Using PBEsol0 in the unnamed code, we calculate the band gap of 13 crystals of three elements one by one until a value of 1.325 eV, within 0.200 eV, is found. These calculations start from structures relaxed with PBEsol, not with the method used for the properties themselves. For every candidate we already know the mean atomic mass, as given in the following table.

\begin{tabular}{lr}
\hline
candidate & mean atomic mass (u) \\
\hline
ScGaO3 (Cm) & 33 \\
GaInN2 (P3m1) & 53 \\
Cd2HgS3 (P3m1) & 87 \\
Zn3CdTe4 (P-4m2) & 102 \\
Cd2HgSe3 (P3m1) & 110 \\
NaNbO3 (R3c) & 33 \\
Mg3ZnO4 (R-3m) & 25 \\
Ag5BrCl4 (I4/mmm) & 76 \\
Y4InN5 (R-3m) & 54 \\
ScGaN2 (P3m1) & 36 \\
Ga3In2P5 (R3m) & 59 \\
LuGaO3 (Cm) & 59 \\
Pb3Te2S (Cmcm) & 151 \\
\hline
\end{tabular}

Among crystals of three elements, a higher mean atomic mass mostly goes with a smaller band gap, as earlier results show. This tells us which candidates to try first.

The search opens with Ga3In2P5, which gives 2.279 eV. The result lies above the target, and we therefore turn to a crystal with a higher mean atomic mass: Ag5BrCl4, whose mean atomic mass is 76 u. It gives 2.460 eV. With Ag5BrCl4 the value moves away from the target, which shows that the mean atomic mass is not the only factor. We carry on with the search. We are above the target, so a crystal with a higher mean atomic mass comes next. For Zn3CdTe4, with 102 u, the value is 2.666 eV. For Zn3CdTe4 the value has moved the wrong way, although the mean atomic mass suggested otherwise. This is a reminder that the mean atomic mass is only a rough guide, and the search continues. Since the value is too high, we choose Pb3Te2S, which has a higher mean atomic mass of 151 u. The calculation yields 1.264 eV. This value lies within the tolerance of the target, so this crystal is the one we were looking for.